At which pressure does the lattice parameter a of NbNiSi (half-Heusler) reach 5.5557 Å, within 0.0030 Å? We answer this with LDA calculations in GPAW. The setting can take the values 0, 1.5, 3, 4.5 and 6 GPa, and runs at intermediate settings are not possible.

The first run, at 6 GPa, gives 5.5167 Å.

The current result is too low, and pressure usually shortens the lattice parameters. The search accordingly continues with 3 GPa and obtains 5.5411 Å.

From the last two runs, a linear estimate gives 1.2 GPa. At 1.5 GPa, the closest available setting, the result is 5.5541 Å.

That meets the target of 5.5557 Å within the tolerance. The search ends after three runs.